## Finding the share of Nb replaced by Mo that gives NbN (WC type) a set lattice parameter a

For NbN (WC type), the share of Nb replaced by Mo that gives a lattice parameter a of 2.917 Å, within 0.001 Å, is sought with PBEsol calculations in the unnamed code. Runs can be made at 0, 5.56, 12.5 and 25 % and at no other settings.

A first calculation at 12.5 % yields 2.926 Å. This is above the target. To find the direction, a second run follows at 0 %, giving 2.935 Å.

A straight line through the last two runs reaches the target at about 25.0 %. The nearest available setting, 25 %, gives 2.917 Å. That is close enough to 2.917 Å, within tolerance, so no further run is made.